# Adjusting biaxial strain in the (0001) plane to reach a target static permittivity for GaN (wurtzite)

PBEsol calculations in VASP are used to find the biaxial strain in the (0001) plane at which GaN (wurtzite) has a static permittivity of 10.69, to within 0.05. Only the settings 0, +1, +2 and +3 % are open for runs.

First run at +3 %: 11.33. The first run used a setting at one end of the available range, and its value came out too high. Only settings on one side remain, so the next run uses +2 %. It gives 10.99. From a linear estimate, the target lies at about +1.1 %. Running the nearest setting, +1 %: 10.68. This is within the tolerance, so the search ends.